**Control of the density of states near the Fermi level of WMoSi4 (Cmmm) by the thickness of a film with (010) faces**

The density of states near the Fermi level of WMoSi4 (Cmmm) should reach 0.28 states/eV per atom, within 0.03 states/eV per atom. The thickness of a film with (010) faces needed for this is found from RPBE calculations in GPAW. The geometries used here had been relaxed with PBEsol. Calculations are available only at the following settings: 3.9, 7.8, 11.7 and 15.6 Å.

A first run is made at 3.9 Å. It gives 1.10 states/eV per atom. Because the first setting lay at the limit of the range and the value came out too high, only one side is left to search. The run at 11.7 Å gives 0.37 states/eV per atom.

The direction was right and the distance too short. At 15.6 Å, the value is 0.29 states/eV per atom. The target of 0.28 states/eV per atom is thus met within the tolerance, and the search stops here.